**Finding a crystal with a chosen band gap among crystals of space group R3m**

The aim is to find which of 11 crystals of space group R3m has a band gap of 2.87 eV to within 0.10 eV. Candidates are taken one at a time and calculated with mBJ in VASP. The crystal structures had been relaxed with r2SCAN before these calculations.

Below are the candidates together with their known mean atomic mass.

| candidate | mean atomic mass (u) |
|---|---|
| MgZn2S3 | 41.9 |
| ZrSiC2 | 35.8 |
| KGeI3 | 98.5 |
| NaGeI3 | 95.3 |
| CsGeI3 | 117.2 |
| InCdAsS | 83.6 |
| LaAlO3 | 42.8 |
| CdHgTeSe | 129.9 |
| RbGeI3 | 107.8 |
| CdZnS2 | 60.5 |
| ScGe3H3O6 | 27.8 |

In crystals of space group R3m, as earlier results show, the band gap mostly decreases as the mean atomic mass becomes higher. This served as our guide in the search.

Our first candidate, RbGeI3, gives a band gap of 1.14 eV.

To bring the value up, we take CdZnS2, which has a lower mean atomic mass (60.5 u). This gives 2.85 eV.

This crystal is the one the search was after. Finding it took two runs in total.